The question is at which biaxial strain in the (10-10) plane the mean nearest-neighbour distance of AlN (wurtzite) reaches 1.8945 Å, within 0.0010 Å. Calculations with PBEsol in VASP answer it. No runs can be made at settings other than -1.6, -0.8, 0, +0.8 and +1.6 %.

The first setting is 0 %. It yields 1.8915 Å. Status: the value is too low. Known relation: stretching a crystal usually moves its atoms apart. Next setting: +0.8 %. Result: 1.8947 Å. The target of 1.8945 Å is met within the tolerance. The search stops here.